The question here is at which pressure the lattice parameter a of BaCaTi2O6 (P4/mmm) reaches 3.894 Å, within 0.005 Å. I answered it with r2SCAN calculations in VASP 6.6.1. I could run the calculations only at the following settings: 0, 4, 8 and 12 GPa.

My first calculation was made at 8 GPa and gave 3.880 Å. It is known that pressure usually shortens the lattice parameters. Because the current value was too low, this pointed to 4 GPa as the next setting, and the run there gave 3.904 Å. This search found no suitable setting. For the neighbouring settings 4 GPa and 8 GPa, the results lie on either side of 3.894 Å, each outside the tolerance. I take 4 GPa, at 3.904 Å, as the closest, and linear interpolation suggests about 5.7 GPa.